Which of 9 crystals that contain germanium has an elastic constant C44 of 96 GPa, within 3 GPa? The elastic constant C44 is calculated for one candidate at a time with PET-OMat-S in UPET 0.3.1.

From earlier calculations, the candidates have the following mean nearest-neighbour distances.

| candidate | structure | mean nearest-neighbour distance (Å) |
|---|---|---|
| Cu2AgGe | Heusler | 2.669 |
| Ge5Sn2C | R3m | 2.379 |
| Nb4Co4SiGe3 | P-43m | 2.460 |
| Cd7Ge | P4/mmm | 3.145 |
| NbGe3 | Pm-3n | 2.659 |
| GeSn2N4 | R3m | 2.037 |
| MnCoAgGe | F-43m | 2.645 |
| HfGe5N8 | I-4 | 1.872 |
| Ti2VSi5Ge | I4mm | 2.628 |

Candidates are selected according to a trend among crystals that contain germanium: earlier results show that a larger mean nearest-neighbour distance mostly goes with a lower elastic constant C44.

The first candidate, MnCoAgGe, gives an elastic constant C44 of 26 GPa. To raise the result, GeSn2N4, with a smaller mean nearest-neighbour distance of 2.037 Å, is calculated next: 92 GPa. From the last two results, a linear estimate gives a mean nearest-neighbour distance of about 2.000 Å. The closest candidate left is HfGe5N8 (1.872 Å), which gives 95 GPa. The search ends here, as this crystal fulfils the requirement.